We search 10 crystals of space group Cm for one whose band gap equals 0.873 eV within 0.070 eV. Each candidate in turn gets a calculation with PBEsol+D3(BJ) in GPAW. r2SCAN provides the relaxed crystal structures that these calculations start from.

We start from the mean atomic mass of each candidate, which the table gives:

<table>
<tr><th>candidate</th><th>mean atomic mass (u)</th></tr>
<tr><td>Al2Ga2InN5</td><td>37.83</td></tr>
<tr><td>Al2Ga2InSb5</td><td>91.70</td></tr>
<tr><td>Zn3Ga3Sb2AsS3</td><td>68.33</td></tr>
<tr><td>Al2Ga2InAs5</td><td>68.28</td></tr>
<tr><td>Al2In4Sb3P3</td><td>80.95</td></tr>
<tr><td>Al2GaInAs2P2</td><td>56.29</td></tr>
<tr><td>KPH2SeO3</td><td>24.88</td></tr>
<tr><td>Cs3P2Br7Cl2</td><td>77.92</td></tr>
<tr><td>Al2Ga2InP5</td><td>46.31</td></tr>
<tr><td>Ga3InAsP3</td><td>61.48</td></tr>
</table>

To choose among the candidates, the search uses what earlier results show for crystals of space group Cm, namely that a higher mean atomic mass mostly comes with a smaller band gap. The search starts with Zn3Ga3Sb2AsS3, whose band gap comes out as 0.146 eV. Too low, so we pick a crystal with a lower mean atomic mass, namely Al2GaInAs2P2 at 56.29 u. It yields 0.859 eV. That matches the target of 0.873 eV, and the search stops after two runs.